### Finding a target density of states near the Fermi level in crystals that contain boron

This search covers 11 crystals that contain boron. The target is a density of states near the Fermi level of 0.68 states/eV per atom, within 0.02 states/eV per atom, and each candidate gets its own PBE run in PySCF 2.15.1. All crystal structures had been relaxed with PBEsol before these calculations. The mean atomic mass of each candidate is already known:

```
candidate  structure  mean atomic mass (u)
ZrRuB          P-62m                  67.7
GdRh3B         Pm-3m                  95.4
LaB6           Pm-3m                  29.1
CoB        CsCl type                  34.9
InB3AsN3        P3m1                  33.0
In2B2SbP3       Fmm2                  58.2
GdCo3B2       P6/mmm                  59.3
WB4             Immm                  45.4
LaIr3B2       P6/mmm                 122.9
GaBSbN          P3m1                  54.1
LaRh3B2       P6/mmm                  78.2
```

In crystals that contain boron, a higher density of states near the Fermi level mostly goes with a higher mean atomic mass, according to earlier results. This guides the search. The first candidate is InB3AsN3. Its density of states near the Fermi level comes out as 0.15 states/eV per atom. Too low. Next is GdRh3B, whose mean atomic mass is higher, at 95.4 u. The result is 0.68 states/eV per atom. This is the crystal we wanted. We stop here.